Crystals of space group P6_3mc: selection by band gap

Which of 9 crystals of space group P6_3mc has a band gap of 1.2 eV, within 0.1 eV? Candidates are calculated one by one with PBEsol+D3(BJ) in GPAW 26.7.0. Geometry came from a prior r2SCAN relaxation. The table lists the known mean atomic mass of each candidate.

```
candidate  mean atomic mass (u)
SrSnO3                       51
SrSnSe3                      89
ZnHgSe2                     106
HgZnTe2                     130
ZnSe                         72
ZnHgS2                       83
ZnS                          49
HgS                         116
SrSnS3                       61
```

Earlier results on crystals of space group P6_3mc show a trend: where mean atomic mass is higher, band gap is mostly smaller. Candidates are chosen with this in mind. Starting with SrSnO3, the band gap comes out as 2.4 eV. This is too high, so a crystal with a higher mean atomic mass comes next: SrSnSe3, whose mean atomic mass is 89 u. It gives 0.0 eV. Straight-line estimate for mean atomic mass: 70 u. Of the remaining crystals, ZnSe (72 u) comes closest. Result 1.2 eV. This crystal is the one the search was looking for.